### Effect of biaxial strain in the (0001) plane on the strain normal to the plane of TiTeSe (P-3m1)

At which biaxial strain in the (0001) plane does the strain normal to the plane of TiTeSe (P-3m1) reach -1.784 %, within 0.200 %? Calculations with PBE+D3(BJ) in GPAW answer this question. For this search, the permitted settings are -2, -1, +1 and +2 % and no others.

The first run, at -1 %, gives 1.117 %. Because a crystal that is stretched in a plane usually gets thinner across it, a value that is too high calls for a move toward +2 %. The run there gives -1.861 %. This lies within the tolerance, and the search ends here. About +1.92 % would give exactly -1.784 %, interpolating between the runs.